Using GPAW with PBEsol, we search for the share of S replaced by Se at which Cu2ZnSnS4 (I-4) reaches a lattice parameter a of 5.4101 Å, within 0.0100 Å. Calculations are available only at the following settings: 0, 25, 50, 75 and 100 %.

At 50 %, the first calculation gives 5.5227 Å. The result is too high, but one run says nothing about the direction. A second run at 25 % gives 5.4502 Å. A linear estimate from the last two runs puts the target at about 11 %. The nearest setting we can use is 0 %, and it gives 5.3824 Å. Since 0 % and 25 % are adjacent settings and their results bracket 5.4101 Å without either being close enough, no setting satisfies the target. The best we can do is 0 %, which gives 5.3824 Å. A straight line through the two results crosses the target near 10 %.